Out of 10 crystals of two elements, which one has a band gap of 1.357 eV, to within 0.200 eV? I calculated the candidates one by one with G0W0@LDA in ABINIT. For the structures themselves, a relaxation with LDA was done first, and these calculations start from it.

The table below lists the mean atomic mass of each candidate, which is known in advance.

| candidate | mean atomic mass (u) |
|---|---|
| ZrO2 (P4_2/nmc) | 41 |
| AlAs (wurtzite) | 51 |
| HfS2 (P4_2/nmc) | 81 |
| HfO2 (P4_2/nmc) | 70 |
| SnC (zinc blende) | 65 |
| Ag2O (Pn-3m) | 77 |
| AlP (zinc blende) | 29 |
| GaAs (zinc blende) | 72 |
| TiO2 (P4_2/nmc) | 27 |
| SnO2 (Fd-3m) | 50 |

Earlier results for crystals of two elements suggest that a higher mean atomic mass usually goes with a smaller band gap, and we use that to guide the choice.

1. Starting with ZrO2, the calculated band gap is 5.775 eV.
2. Too high, so the next choice is HfS2, whose mean atomic mass is higher at 81 u. The result is 1.412 eV.

That is within tolerance, so this crystal is the answer to the search.